We determine, with PET-OMat-S in UPET, the biaxial strain in the (110) plane at which MnFeNi6 (P4/mmm) attains an in-plane stress of 7.948 GPa to within 0.900 GPa. The accessible settings are restricted to -2.4, -1.2, +1.2 and +2.4 %.

Starting at +1.2 % gives 4.229 GPa. With the value too low, the next step follows from physics: more stretching needs more tensile stress. Hence +2.4 %, giving 8.143 GPa. With this result within tolerance, the search for 7.948 GPa ends.